**Selecting one of the crystals of space group Pmm2 by its density**

Calculations with rev-vdW-DF2 in VASP 6.6.1 are run on 16 crystals of space group Pmm2, one after the other, until one has a density of 5.113 g/cm³ within 0.100 g/cm³.

The candidates and their known mean atomic mass are listed here.

| candidate | mean atomic mass (u) |
|---|---|
| VFeS2F2 | 34.82 |
| CdSnBiSb | 140.47 |
| NiCuTeSe | 82.20 |
| TiSiSnC | 51.67 |
| Mo3SnSe8 | 86.53 |
| Mo3SnTe8 | 118.95 |
| Cr4Te3Cl4O | 62.38 |
| Cd4TeSeS2 | 90.04 |
| MnBiSO2 | 65.60 |
| Mo3SnS8 | 55.25 |
| AlCoAs2O6 | 33.18 |
| AlGaSbN | 58.12 |
| Cr2SbIBr2 | 85.41 |
| GaB7As4N4 | 31.32 |
| LaNbPb2O6 | 74.22 |
| InBSbN | 65.35 |

Earlier data on crystals of space group Pmm2 show a trend. A higher mean atomic mass mostly comes with a higher density. We start with Mo3SnSe8, which gives 6.538 g/cm³. The value is above the target, so we pick a lower mean atomic mass. TiSiSnC has 51.67 u and gives 4.940 g/cm³. A straight line through the last two results puts the target at a mean atomic mass of about 55.44 u. Of those left, Mo3SnS8 is nearest, with 55.25 u. It gives 4.802 g/cm³. Contrary to the rule of thumb, the result for Mo3SnS8 moved away from the target. The mean atomic mass is not the only factor here. We go on. To bring the value up, a crystal with a higher mean atomic mass is chosen. This is InBSbN (65.35 u), which gives 5.765 g/cm³. From a straight line through the last two points, the target lies near a mean atomic mass of 58.51 u. We take AlGaSbN, at 58.12 u, and get 5.166 g/cm³. This crystal matches the target. No further candidates are needed.